Density of ZnSn2O3 (Cmm2) as a function of pressure

At which pressure does the density of ZnSn2O3 (Cmm2) come to 5.98 g/cm³, within 0.10 g/cm³? Calculations with PBE+D3(BJ) in GPAW 26.7.0 give the answer. Results can be looked up for the settings 0, 3, 6 and 9 GPa, but not for any intermediate setting.

The first run, at 9 GPa, gives 6.89 g/cm³. Given that the value is too high and that pressure raises the density, the appropriate next setting is 6 GPa. It yields 6.59 g/cm³. From a linear estimate based on the last two runs, the target should lie at about -0.1 GPa. Running at 0 GPa, the closest available setting, gives 5.69 g/cm³. A straight line through the last two runs reaches the target at about 1.9 GPa. The nearest setting available is 3 GPa, which gives 6.22 g/cm³. The search ends without a match. Between 0 GPa and 3 GPa the result crosses 5.98 g/cm³, yet both miss the tolerance. 3 GPa comes closest, giving 6.22 g/cm³. By linear interpolation, the target would be reached near 1.6 GPa.